### Search over thickness of a film with (100) faces for a chosen mean nearest-neighbour distance of SiO2 (rutile)

The question is which thickness of a film with (100) faces brings the mean nearest-neighbour distance of SiO2 (rutile) to 1.7418 Å, within 0.0010 Å. Each run uses PBEsol in Quantum ESPRESSO 7.5. Available settings for runs: 6.3, 10.5, 14.7 and 18.9 Å, and none in between.

The first run, at 18.9 Å, gives 1.7522 Å. The first run used the extreme setting and gave a value that is too high, so only settings on one side remain. The next is 14.7 Å, which gives 1.7483 Å. Going further in the same direction, to 10.5 Å, gives 1.7411 Å. The result lies within tolerance, and the search is complete after three runs.

Every run described, listed in order:

```json
[
  {"thickness (Å)": 18.9, "mean nearest-neighbour distance (Å)": 1.7522},
  {"thickness (Å)": 14.7, "mean nearest-neighbour distance (Å)": 1.7483},
  {"thickness (Å)": 10.5, "mean nearest-neighbour distance (Å)": 1.7411}
]
```